Search over strain along [001] under uniaxial stress for a set density in FeNiB (Fmmm)

Runs with MACE-MPA-0 in MACE are used to pin down the strain along [001] under uniaxial stress at which the density of FeNiB (Fmmm) equals 7.677 g/cm³, to within 0.008 g/cm³. We can run at -1.5, 0, +1.5 and +3 % and at no other settings.

The first run, at 0 %, gives 7.781 g/cm³. Current result too high. Physically, stretching a crystal usually lowers its density. That points towards +3 %, which returns 7.679 g/cm³. This meets the target of 7.677 g/cm³ to within the tolerance, and the search ends.